Finding the pressure that gives W2Mo2Se5S3 (P3m1) a target minimum direct gap

We determine the pressure at which W2Mo2Se5S3 (P3m1) has a minimum direct gap of 1.33 eV. The tolerance is 0.01 eV. Calculations use vdW-DF-cx as implemented in Quantum ESPRESSO. The geometries come from an earlier relaxation with PBE+D3(BJ). Calculations are available only at 0, 2, 4, 6 and 8 GPa.

The initial setting is 0 GPa. It yields 1.25 eV.

A value that is too low results from the first, extreme setting. Only the settings on one side stay in play. 4 GPa follows and gives 1.37 eV.

The last two runs define a straight line. This line meets the target at about 2.7 GPa. We use 2 GPa, the nearest available setting, and obtain 1.31 eV.

Settings 2 GPa and 4 GPa are adjacent, and their results enclose the target of 1.33 eV. Neither is within the tolerance. The search therefore ends without a match. The nearest result is 1.31 eV, obtained with 2 GPa. Interpolation suggests about 2.7 GPa.